Which pressure gives the target band gap in LiCl (rock salt)

The question is what pressure brings the band gap of LiCl (rock salt) to 6.67 eV, give or take 0.03 eV. It is settled by PBE calculations in Quantum ESPRESSO. The choice is restricted to 0, 2.5, 5 and 7.5 GPa.

First run at 0 GPa: the result is 6.26 eV. 2.5 GPa comes next and gives 6.66 eV. The opening run, made at the end of the range, came out too low, which left only one direction to search. The result is within the tolerance. The search is complete after two runs.